Let us find the strain along [11-20] under uniaxial stress at which GaSe (P-6m2) reaches a band gap of 1.02 eV, to within 0.01 eV. We try settings one at a time, calculating each with VASP at the PBE+D3 level. A relaxation with PBE+D3(BJ) provided the crystal structures for these calculations. The available settings are limited to -3, -2, -1 and 0 %.

At 0 %, the first calculation gives 0.76 eV. We began at one end of the range and got a value below the target. The search can only continue in one direction now. Trying -2 % gives 0.93 eV.

Using a linear estimate through the last two points gives about -3.1 %. The nearest setting is -3 %, and there the value is 1.02 eV. This is within the tolerance, so the search ends here.